The aim here is to find the biaxial strain in the (0001) plane at which the band gap of K4ZnP2 (R-3m) reaches 2.098 eV, within 0.010 eV. The calculations use B3LYP in VASP 6.6.1. All structures used here had first been relaxed with PBEsol. Calculations were possible only at 0, +1.5, +3 and +4.5 %.

We start at 0 %, which gives 2.134 eV. Our first run used the outermost setting there is, and the value it gave is too high. That leaves just one side to explore, so we move on to +3 %, which yields 1.988 eV. Since the results at 0 % and +3 % bracket the target, the next run is at +1.5 %, in between. The result is 2.063 eV. The settings 0 % and +1.5 % are neighbours, and the target of 2.098 eV lies between their results, yet neither result falls within the tolerance. The closer of the two is +1.5 %, with 2.063 eV. A straight line between the two results reaches 2.098 eV at about +0.8 %.